### Tuning the volume per atom of In2AsP (R3m) through the strain along [0001] under uniaxial stress

The aim of this part of the work was to locate the strain along [0001] under uniaxial stress for which the volume per atom of In2AsP (R3m) equals 27.949 Å³ within a tolerance of 0.020 Å³. The calculations were carried out with PBE in VASP 6.6.1. Since runs are possible only at -1, -0.5, 0, +0.5 and +1 %, the answer is restricted to these values.

At 0 %, the initial run gives 28.014 Å³. It is known that stretching a crystal usually gives it more volume. As the current result was too high, this pointed to -1 % as the next setting, and the run there gave 27.860 Å³.

Drawing a straight line through the last two points suggests that the target is reached at roughly -0.42 %. At the nearest available setting, -0.5 %, the calculation yields 27.936 Å³. The result is thus within the tolerance, and the search concluded after three runs in total.

For completeness, every run discussed in this section is collected in the following table, arranged in the order in which it was carried out.

| strain (%) | volume per atom (Å³) |
|---|---|
| 0 | 28.014 |
| -1 | 27.860 |
| -0.5 | 27.936 |